We are looking among 10 crystals that contain carbon for one with a density of 6.08 g/cm³, give or take 0.10 g/cm³. Candidates are calculated one by one with HSE06 in the unnamed plane-wave code.

Here is the known mean atomic mass for every candidate.

| candidate | structure | mean atomic mass (u) |
|---|---|---|
| Hf4CN2 | I-4m2 | 107.71 |
| Mg2ZnC3N6 | C2/m | 19.51 |
| Ta2NbSiC4 | P3m1 | 66.37 |
| NiC | Cmcm | 35.35 |
| In4C3 | R-3m | 70.76 |
| Ni3Pd3C2 | C2 | 64.92 |
| Zr4CN2 | I4/mmm | 57.85 |
| ZrNb3C4 | Cmmm | 52.25 |
| TiTaAlC | P6_3mc | 66.95 |
| VC | rock salt | 31.48 |

For crystals that contain carbon, earlier results point to a trend: the mean atomic mass and the density mostly rise together. So a higher mean atomic mass suggests a higher density, and we pick accordingly. We start with Mg2ZnC3N6. Its density is 2.98 g/cm³. Below target, so on to ZrNb3C4, where the mean atomic mass is higher (52.25 u). It gives 7.59 g/cm³. A straight line through the last two results puts the target at a mean atomic mass of about 41.53 u. Of the crystals left, NiC comes nearest, at 35.35 u, and it gives 7.24 g/cm³. That is too high, so we move to a crystal with a lower mean atomic mass: VC, at 31.48 u. It gives 6.03 g/cm³. So this is the one, and the search ends here.